### Which value of the share of Ni replaced by Co gives MnNi6Pt (Fm-3m) the required maximum atomic spin moment

In this exercise we ask at which share of Ni replaced by Co the maximum atomic spin moment of MnNi6Pt (Fm-3m) reaches 2.89 μB, within 0.03 μB. We answer it with PBE calculations in SIESTA 5.4.2. A relaxation with PBEsol provided the crystal structures for these calculations. For this exercise, a calculation can be done at 0, 33.3, 66.7, 83.3 and 100 %, but not in between or beyond these values.

The first run, at 83.3 %, gives 3.03 μB. That is too high. From one run we cannot tell which way to go, so we try 100 % next. It gives 2.90 μB. The result falls within the tolerance, so the search is finished after two runs.